The task was to determine the biaxial strain in the (100) plane that brings the effective hole mass of Si2GeN4 (Pm) to 1.922 mₑ within 0.004 mₑ. I used GFN1-xTB in tblite 0.8.0 for this. As it stands, we can compute results at -1, -0.5, 0, +0.5 and +1 % and at no other settings.

The calculation at 0 %, the first of the series, gave 1.956 mₑ. Since the value was too high and the direction was not yet known, I made a second run at +0.5 %, obtaining 1.933 mₑ. Since the last step helped but did not go far enough, I continued to +1 %, which gave 1.912 mₑ. I was not able to find a setting that reaches the target. The results for +0.5 % and +1 %, which are adjacent among the available settings, bracket 1.922 mₑ without either being within the tolerance. The closest result is that of +1 %, 1.912 mₑ. On a straight line between the two, the target would be reached at about +0.76 %.